The mean nearest-neighbour distance of GaAlP2 (Pmc2_1) is to be brought to 2.3821 Å, within 0.0005 Å, by choosing the strain along [001] under uniaxial stress. PBE calculations in VASP 6.6.1 are used. Runs can be made at -1.2, 0, +1.2 and +2.4 % only.

The search starts at 0 %. This gives 2.3793 Å. The last result was too low. In general, stretching a crystal usually moves its atoms apart. This led to +2.4 % as the next setting, with a result of 2.3849 Å. A linear estimate from the last two runs puts the target near +1.2 %. The closest setting is +1.2 %, which gives 2.3821 Å. The result lies within the tolerance. No further runs were needed.